Finding a crystal with a set effective hole mass among crystals of space group C2/m

We are looking among 10 crystals of space group C2/m for one with an effective hole mass of 0.58 mₑ, to within 0.06 mₑ. Each candidate is calculated separately with r2SCAN+rVV10 in VASP. Before these calculations, all structures had been relaxed with r2SCAN.

From earlier calculations we already know the band gap of every candidate. Here they are:

| candidate | band gap (eV) |
|---|---|
| La2ScAlO6 | 4.5 |
| La2YAlO6 | 4.4 |
| La2AlBiO6 | 2.7 |
| LuYSi2O7 | 5.2 |
| TiGe3O8 | 2.2 |
| KHgS | 1.2 |
| La2LuAlO6 | 4.2 |
| Mg2TaN3 | 1.5 |
| Y2Si2Se7 | 0.8 |
| YSc6InN8 | 0.8 |

For crystals of space group C2/m, earlier results show an effective hole mass that is mostly larger where the band gap is larger. We let this guide which candidate to try.

For TiGe3O8, the first candidate, the effective hole mass is 1.44 mₑ. Above target, so we go to Y2Si2Se7, whose band gap is smaller at 0.8 eV. Result: 0.58 mₑ. This is within the tolerance, so the search ends with this crystal after two runs.